## Value of the pressure for a chosen lattice parameter a in Si2GeC2 (R3m)

The task is to find the pressure at which Si2GeC2 (R3m) has a lattice parameter a of 2.875 Å, within 0.002 Å, using rev-vdW-DF2 in VASP. Calculations are available only at the following settings: 0, 1.5, 3, 4.5 and 6 GPa.

The first run, at 0 GPa, gives 2.911 Å. The value so far is too high. Since pressure usually shortens the lattice parameters, the next run uses 3 GPa, which gives 2.887 Å. A straight line through the two latest runs gives about 4.5 GPa. Rounded to the nearest setting, 4.5 GPa, the run yields 2.876 Å. With this value inside the tolerance, the search is complete after three runs.